**Matching a wanted electron affinity within films with (110) faces**

The goal is an electron affinity of 4.685 eV, with a tolerance of 0.100 eV. We go through 14 films with (110) faces one at a time and calculate the electron affinity with HSE06@PBE in GPAW. Before these calculations, we relax all crystal structures with PBE. The following table lists the band gap for each candidate, taken from earlier calculations.

| candidate | crystal structure | film | band gap (eV) |
|---|---|---|---|
| AgIO4(110) | I-42m | 3.7 Å | 2.908 |
| BP(110) | zinc blende | 20.9 Å | 1.169 |
| RbNaICl(110) | P4mm | 9.7 Å | 4.748 |
| ZnBeO2(110) | I-42d | 4.6 Å | 4.392 |
| Na2HgO2(110) | I4/mmm | 4.9 Å | 3.510 |
| CdS(110) | – | 15 Å, S at the surface | 2.250 |
| NaAgSe(110) | – | 10 Å, Ag at the surface | 1.344 |
| AlInSbAs(110) | P222_1 | 13.1 Å | 1.312 |
| CsKSnCl6(110) | F-43m | 7.4 Å | 4.074 |
| GeSe2(110) | I-42d | 10.7 Å | 2.340 |
| Na2BrF(110) | P4/mmm | 5.6 Å | 6.170 |
| InAgS2(110) | I-42d | 6.3 Å | 2.463 |
| InSb(110) | – | 9 Å, Sb at the surface | 1.156 |
| LiGaS2(110) | I-42d | 4.0 Å | 4.099 |

Earlier results for films with (110) faces show that those with a larger band gap mostly have a smaller electron affinity. This guides the choice of the next candidate.

The search begins with CsKSnCl6(110). Its electron affinity comes out at 4.133 eV. Too low, so we turn to Na2HgO2(110), whose band gap of 3.510 eV is smaller. It gives 2.584 eV. The result for Na2HgO2(110) moves away from the target, against the rule of thumb, so the band gap does not decide the outcome alone. The search continues. To bring the result up toward the target, we choose a smaller band gap: BP(110) with 1.169 eV, giving 4.725 eV. The search therefore ends with this crystal as the one sought.